# On the choice of pressure that gives KI (rock salt) a desired volume per atom

This section follows a search for the pressure that gives KI (rock salt) a volume per atom of 36.87 Å³, within 0.40 Å³, the volume per atom being calculated with r2SCAN+D3(BJ) in GPAW. The calculations, however, can be carried out only at the settings 0, 1.5, 3 and 4.5 GPa, and the answer must therefore be sought among these values.

We begin at 0 GPa, where the calculation gives 43.07 Å³. It is known that pressure lowers the volume per atom. With the current value too high, this fixes the side on which the search must continue, and the run with 1.5 GPa returned 39.44 Å³. A straight line through the last two runs reaches the target at about 2.6 GPa. The nearest available setting is 3 GPa, which gives 37.04 Å³. This meets the target 36.87 Å³ within the tolerance, which concludes the search after three runs.